This search seeks the strain along [11-20] under uniaxial stress for which MgCdS2 (P3m1) has a volume per atom of 23.81 Å³, with a tolerance of 0.01 Å³. Each run is a PBE+D4 calculation performed in VASP. Calculations are available only at the following settings: 0, +1.5, +3 and +4.5 %.

The first run, at 0 %, gives 23.73 Å³. So far the value is too low. It is known that stretching a crystal usually gives it more volume. The search therefore moves to +3 %, and the result is 23.88 Å³. A linear estimate from the two latest runs gives approximately +1.6 %. The nearest available setting is +1.5 %, where the result is 23.81 Å³. This is within the tolerance around the target, and no further runs are needed. The search required three runs in total.